**Picking a crystal by minimum direct gap among crystals that contain gallium**

Task: among 10 crystals that contain gallium, find one with a minimum direct gap of 6.37 eV, within 0.10 eV. Each candidate is calculated separately with PBE0 in the unnamed plane-wave code. Before these calculations, the structures had been relaxed with another method, PBE. Known in advance is the mean atomic mass of each candidate, as listed here:

```
candidate         mean atomic mass (u)
Al2Ga3P5 (R3m)                      42
Sc3GaN4 (P4/mmm)                    33
AlGaO3 (R32)                        29
ScGaN2 (R-3m)                       36
GaInN2 (R-3m)                       53
Zn6Al3GaO12 (Cm)                    33
Ga2In2Sb3P (R3m)                    96
ScGa3O6 (R3)                        35
AlGaCu2S4 (I-4)                     44
YAlGaN3 (P3m1)                      38
```

In earlier results for crystals that contain gallium, crystals with a higher mean atomic mass mostly show a smaller minimum direct gap. That is the rule used here to select candidates. The search begins with ScGa3O6, whose minimum direct gap is 5.59 eV. That is too low, so the next candidate should have a lower mean atomic mass: AlGaO3, with 29 u. It gives 6.43 eV. That is within the tolerance, so this crystal is the answer, found after two runs.